For PtSnTe2S2 (P2/m), we seek the biaxial strain in the (001) plane giving a volume per atom of 23.901 Å³, with a tolerance of 0.050 Å³, from PBEsol calculations carried out in GPAW 26.7.0. Calculations are available only at -1.5, -0.75, 0, +0.75 and +1.5 %.

A first run at 0 % returns 24.099 Å³. The value so far is too high. Since stretching a crystal usually gives it more volume, the next run used −1.5 %, which gave 23.642 Å³. The linear estimate from the last two runs places the target near −0.65 %. We run at −0.75 %, the closest available setting, and obtain 23.867 Å³. With this, the search for 23.901 Å³ is complete after three runs.

The runs described above are listed below in the order in which they were made.

| strain (%) | volume per atom (Å³) |
|---|---|
| 0 | 24.099 |
| −1.5 | 23.642 |
| −0.75 | 23.867 |